The aim here is to find the biaxial strain in the (001) plane for which Zn3Hg2Te4Se (Imm2) has a mean nearest-neighbour distance of 2.6334 Å, within 0.0020 Å, using Stillinger-Weber calculations in LAMMPS. Runs are limited to -3, -1.5, 0, +1.5 and +3 %, and no intermediate settings are available.

The initial calculation at +3 % yields 2.6669 Å.
So far the value is too high. It is known that stretching a crystal usually moves its atoms apart. The search therefore moves to +1.5 %, which gives 2.6547 Å.
The last two results define a straight line that meets the target at about -1.1 %. At -1.5 %, the nearest setting available, the value is 2.6322 Å.
The target value is thus reached within the tolerance, and the search ends at this point.